**Tuning the density of GaInSbAs (Pmm2) by strain along [010] under uniaxial stress**

Here we look for the strain along [010] under uniaxial stress at which the density of GaInSbAs (Pmm2) equals 5.273 g/cm³, within 0.004 g/cm³, based on PET-OMat-S calculations in UPET. Runs are available only at the following settings: -1, 0, +1 and +2 %.

A first run at 0 % yields 5.301 g/cm³. So far the result is too high. It is known that stretching a crystal usually lowers its density, which points the search toward +1 %. That run gives 5.274 g/cm³. That falls within the tolerance, which completes the search in two runs.